Goal of this workflow: a band gap of 2.098 eV (within 0.009 eV) for HfTiO4 (I-4m2), reached by adjusting the biaxial strain in the (001) plane. Each run is a PBE calculation in VASP. The settings available for a run are -0.75, 0, +0.75 and +1.5 %, and nothing in between.

To begin, we calculate at 0 %. The result is 2.221 eV. We are above the target, but one run does not give us a slope. At −0.75 %, the next run gives 2.288 eV. A straight line through the last two runs reaches the target at about +1.38 %. The nearest available setting is +1.5 %, which gives 2.103 eV. This meets the target within the tolerance. The search took three runs in total.

Every run so far appears in the table below, in the order in which it was made.

| strain (%) | band gap (eV) |
|---|---|
| 0 | 2.221 |
| −0.75 | 2.288 |
| 1.5 | 2.103 |